Which of 10 crystals of three elements has a density of 3.68 g/cm³, within 0.30 g/cm³? Calculations with PBE in VASP 6.6.1, one candidate at a time, can find out. For every candidate, the mean atomic mass is known in advance, as follows.

<table>
<tr><th>candidate</th><th>structure</th><th>mean atomic mass (u)</th></tr>
<tr><td>Na3SF</td><td>R-3c</td><td>24</td></tr>
<tr><td>Be2CoO3</td><td>P6/mmm</td><td>21</td></tr>
<tr><td>Ti2AlN3</td><td>P-3m1</td><td>27</td></tr>
<tr><td>SrHf2O5</td><td>Cmmm</td><td>66</td></tr>
<tr><td>Hf3AlN4</td><td>Cmmm</td><td>77</td></tr>
<tr><td>ZnInCl4</td><td>P4/mmm</td><td>54</td></tr>
<tr><td>Mg2Ga2O3</td><td>Cmmm</td><td>34</td></tr>
<tr><td>SrTi2O4</td><td>P6/mmm</td><td>35</td></tr>
<tr><td>K3NaTe2</td><td>R-3m</td><td>66</td></tr>
<tr><td>PdBiN</td><td>P-6m2</td><td>110</td></tr>
</table>

Previous results offer a hint for crystals of three elements: where the mean atomic mass is higher, the density is mostly higher too.

1. The search starts with SrHf2O5, which gives 7.82 g/cm³.
2. Above the target, then. Next in line is Mg2Ga2O3, chosen for its lower mean atomic mass of 34 u, and it gives 3.15 g/cm³.
3. The last two points suggest, along a straight line, a mean atomic mass near 38 u. Among those left, SrTi2O4 is closest at 35 u, and its result is 3.28 g/cm³.
4. Since the value is below the target, ZnInCl4 follows, its mean atomic mass of 54 u being higher. It returns 3.77 g/cm³.

This crystal fits, and the search ends here.